Finding among crystals that contain scandium a crystal with a given bulk modulus

Which of 15 crystals that contain scandium has a bulk modulus of 149.0 GPa, within 5.0 GPa? The bulk modulus is calculated for one candidate at a time with r2SCAN in the unnamed plane-wave code. The table below lists the formation energy of each candidate, taken from earlier calculations.

```
candidate      structure  formation energy (eV/atom)
LaScPb            I4/mmm                      -0.661
ScAg           CsCl type                      -0.288
Sc4AlRu3           Im-3m                      -0.582
ScAlSi2O7             C2                      -3.269
Sc2Ge           P6_3/mmc                      -0.669
Sc4AlInN6           C2/m                      -1.616
ScInO3               R32                      -2.813
ScCu           CsCl type                      -0.291
ScTe           NiAs type                      -1.362
ScRu           CsCl type                      -0.581
Sc4Au4GeSn3        P-43m                      -0.835
ScIn5N6             P31m                      -0.394
La2ScAlO6            R-3                      -3.711
Sc4Pd3PtSb4        P-43m                      -1.193
ScN          zinc blende                      -1.853
```

Among crystals that contain scandium, a higher formation energy has mostly gone with a lower bulk modulus in earlier results. This trend guides the choice of candidates.

The first calculation is for Sc4Pd3PtSb4. Its bulk modulus comes out as 112.0 GPa. The result is below the target. The search therefore moves to a crystal with a lower formation energy, ScN (-1.853 eV/atom), which gives 149.7 GPa. This value matches 149.0 GPa within the tolerance, so this crystal is the one that was looked for.